This search determines the pressure that brings the density of PtTeS (P3m1) to 9.60 g/cm³, within 0.01 g/cm³. Calculations use vdW-DF-cx and are performed in SIESTA. Runs are available only at the following settings: 0, 0.5, 1 and 1.5 GPa.

Starting at 0 GPa, the result is 9.47 g/cm³. The current result is too low. It is known that pressure raises the density. Accordingly, 1 GPa is chosen next. Result: 9.60 g/cm³. At 1 GPa, with 9.60 g/cm³, the condition is fulfilled, and the search ends after two runs.